Using UPET 0.3.1 with PET-OMat-S, we vary the pressure for MnNi (CsCl type) until its volume per atom comes to 11.93 Å³, within 0.06 Å³. Runs are possible only at 0, 4, 8 and 16 GPa, so the answer is limited to these settings.

At 0 GPa, the first result is 12.35 Å³. Setting 8 GPa is tried next and gives 11.92 Å³. The choice follows from the last result being too high, since pressure lowers the volume per atom. This is within the tolerance, so the search stops here.